The volume per atom of Ti (hcp) as a function of biaxial strain in the (0001) plane: locating the target

This part of the work searches over biaxial strain in the (0001) plane for Ti (hcp) until its volume per atom matches 16.30 Å³ to within 0.03 Å³, using PBEsol calculations in the unnamed code. For now, the set of settings we can run is limited to -3.6, -2.4, -1.2 and 0 %.

At 0 %, the starting point, the result is 16.72 Å³. Our current value is too high, and stretching a crystal usually gives it more volume. That tells us which side to search, so the next setting was −2.4 %, giving 16.28 Å³.

This meets the target of 16.30 Å³ within the tolerance, and the search is finished. Between the runs, the value would hit exactly 16.30 Å³ at roughly −2.29 %, going by interpolation.